**Search over share of W replaced by Mo for a wanted lattice parameter a of WN (WC type)**

Calculations with PET-OMat-S in UPET 0.3.1 determine the share of W replaced by Mo that brings the lattice parameter a of WN (WC type) to 2.8622 Å within 0.0008 Å. Runs are possible only at 0, 25, 50, 75 and 100 %.

The first run, at 25 %, gives 2.8552 Å. The value is too low, and the direction is not yet known. A second run at 0 % gives 2.8529 Å. Going the other way, to 50 %, gives 2.8585 Å.

By a straight line through the last two runs, the target lies at about 83 %. Run at 75 %, the nearest available: 2.8605 Å. A straight line through the last two results points to about 96 %. The nearest setting, 100 %, gives 2.8643 Å. Search ended without a match. Results for the adjacent settings 75 % and 100 % enclose 2.8622 Å but are outside tolerance. 75 % comes closest with 2.8605 Å, and a straight line between the two crosses the target near 86 %.